This search looked for a crystal among 13 crystals of space group P3m1 that contain sulfur whose band gap was 0.406 eV to within 0.060 eV. Each candidate was calculated separately with PBEsol+D3(BJ) in GPAW.

Each candidate is listed below with its mean atomic mass, which was known before the search.

```
candidate,mean atomic mass (u)
NaLiS2,23.51
Zn3HgS4,65.62
Zn2CdSeS2,64.38
Zn4TeSe2S,72.39
Ga8Se5S3,65.55
Zn3BeS4,41.67
CaZn2SeS2,52.32
MgZn2SeS2,49.69
Ga4TeSeS2,68.70
BeCdSeS,58.11
Zn2SeS,60.45
Ga8Te2Se3S3,71.63
Al4TeSe2S,53.19
```

For crystals of space group P3m1 that contain sulfur, earlier results indicated that band gap mostly fell as mean atomic mass rose, with a higher mean atomic mass giving a smaller band gap. Candidates were chosen accordingly.

1. The first candidate was MgZn2SeS2, with a band gap of 1.846 eV.
2. The result was above the target, so the next candidate had a higher mean atomic mass. This was Ga8Te2Se3S3 (71.63 u), which gave 0.489 eV.
3. To bring the value down toward the target, Zn4TeSe2S was taken next for its higher mean atomic mass of 72.39 u. The result was 0.442 eV.

The tolerance was met with this crystal, and the search ended.